Among 11 films with (100) faces, a crystal is sought whose density of states near the Fermi level equals 0.42 states/eV per atom, within 0.03 states/eV per atom. Each candidate is calculated in turn with PBEsol in Quantum ESPRESSO.

Known from earlier calculations, the mean nearest-neighbour distance of the candidates is as follows.

```
candidate,crystal structure,film,mean nearest-neighbour distance (Å)
ZrNiSi2(100),Pmn2_1,5.8 Å,2.427
LaRh2B2C(100),I4/mmm,5.8 Å,1.910
NiB(100),Cmcm,4.3 Å,1.912
TiIrO4(100),Cmmm,6.4 Å,1.895
TiPtGe2(100),Pmn2_1,5.5 Å,2.540
CuAu2Pt3(100),C2/m,12.7 Å,2.659
Ta3WN4(100),Imm2,4.4 Å,2.090
ZrCuSiAs(100),P4/nmm,7.3 Å,2.481
NiPdSi2(100),Pmn2_1,6.8 Å,2.284
TiW(100),Cmmm,6.3 Å,2.618
FeNi3(100),I4/mmm,7.0 Å,2.411
```

Guided by earlier results for films with (100) faces, in which a larger mean nearest-neighbour distance mostly came with a higher density of states near the Fermi level, the search picks its candidates accordingly.

The first candidate is ZrNiSi2(100), with a calculated density of states near the Fermi level of 0.65 states/eV per atom. This is too high, so a crystal with a smaller mean nearest-neighbour distance comes next: NiPdSi2(100), whose mean nearest-neighbour distance is 2.284 Å. It gives 0.42 states/eV per atom. With this value inside the tolerance, the search is complete after two runs.